### HfSe2 (CdI2 type): density against pressure

Calculations with r2SCAN+rVV10 in the unnamed code are used to find a suitable pressure for HfSe2 (CdI2 type). The target is a density of 8.074 g/cm³. The tolerance is 0.040 g/cm³. Calculations are restricted to the settings 0, 1, 2, 3 and 4 GPa.

Run one uses 0 GPa. It yields 7.382 g/cm³.

The value so far is too low. Since pressure raises the density, the next setting is taken from the side this points to. That setting is 1 GPa. It gives 7.606 g/cm³.

Fitting a straight line to the last two runs gives an estimate of 3.1 GPa. The run is made at 3 GPa, the nearest available setting. The result is 7.944 g/cm³.

A straight line through the last two runs reaches the target at about 3.8 GPa. The nearest available setting is 4 GPa. The run at 4 GPa gives 8.084 g/cm³.

This meets the tolerance. The workflow ends the search.